Density of Ge2N2O (Cmc2_1) tuned by share of Ge replaced by Ti

Task: find the share of Ge replaced by Ti at which the density of Ge2N2O (Cmc2_1) reached 3.173 g/cm³, within 0.090 g/cm³. Calculations were run with r2SCAN in the unnamed plane-wave code. The runs were limited to 0, 25, 50, 75 and 100 %. No other settings were possible.

First run at 0 %: 4.554 g/cm³.
The result of the first run, made at an end of the range of settings, was too high. That left only the settings on one side. 50 % was tried next and gave 3.555 g/cm³.
Fitting a straight line to the last two runs gave about 69 %. The closest setting on hand, 75 %, was run next and gave 3.189 g/cm³.
The search ended here, since the result was inside the tolerance. Total: three runs.